The aim is to find the thickness of a film with (110) faces at which the minimum direct gap of InSb (zinc blende) comes to 0.716 eV, within 0.030 eV. Calculations with PBE in VASP 6.6.1 are used for this. Calculations are possible at 4.7, 7, 9.4 and 11.7 Å and at no other settings.

The search begins at 4.7 Å, with a result of 1.322 eV. Since the first run was made at an extreme setting and returned a value that was too high, the search can continue in one direction only. The next run used 9.4 Å and gave 0.701 eV. This value meets the tolerance, and no further runs are needed.